## Picking a crystal with a set effective hole mass from crystals of space group Cm

The question is which of 12 crystals of space group Cm has an effective hole mass of 0.175 mₑ, within 0.030 mₑ. To answer it, the effective hole mass is calculated with PBEsol in Quantum ESPRESSO, one candidate after the other. For each candidate, the minimum direct gap is already available from earlier calculations.

| candidate | minimum direct gap (eV) |
|---|---|
| Ga4In2AsP5 | 0.507 |
| Al2In3As2P3 | 0.881 |
| GaBiO3 | 2.781 |
| AlGa3SbAs3 | 0.304 |
| ZrTiN2O | 1.483 |
| Al2Se2S | 1.213 |
| ZnPb3Se2S2 | 1.381 |
| Ga5As4P | 0.670 |
| Al5Ga3N8 | 3.198 |
| In2GeSnO7 | 1.797 |
| AlGa4InAs6 | 0.356 |
| Al5In2Sb5P2 | 0.408 |

Earlier results indicate that, for crystals of space group Cm, the effective hole mass is mostly larger where the minimum direct gap is larger. The choice of candidates follows this pattern.

1. The search begins with Ga5As4P. Its effective hole mass is 0.115 mₑ.
2. This is too low, so a crystal with a larger minimum direct gap is tried next: Al2In3As2P3, whose minimum direct gap is 0.881 eV. It gives 0.176 mₑ.

That matches the target of 0.175 mₑ, so this is the crystal that was sought.